To find which of 11 crystals of space group P3m1 has a longitudinal speed of sound of 4.01 km/s within 0.20 km/s, I calculated the candidates one by one using CP2K at the PBE level.

Earlier calculations give the volume per atom for every candidate, as shown below.

```
candidate  volume per atom (Å³)
Al2AsN                     16.4
GaAlSb2                    30.3
ZnCdHgTe3                  34.5
GaAlP2                     21.0
In4Sb2AsP                  32.5
LiInS2                     23.7
GaAlN2                     11.3
Al2PN                      15.3
GaAlAs2                    23.9
InAlSb2                    33.4
Al2InBi3                   35.6
```

Among crystals of space group P3m1, a larger volume per atom has mostly gone with a lower longitudinal speed of sound in earlier results. This guided the choice of candidates. A first calculation for Al2PN gave 8.37 km/s. The value was too high. InAlSb2 has a larger volume per atom (33.4 Å³) and gave 3.90 km/s. This crystal is the one that was sought, and the search ended after two runs.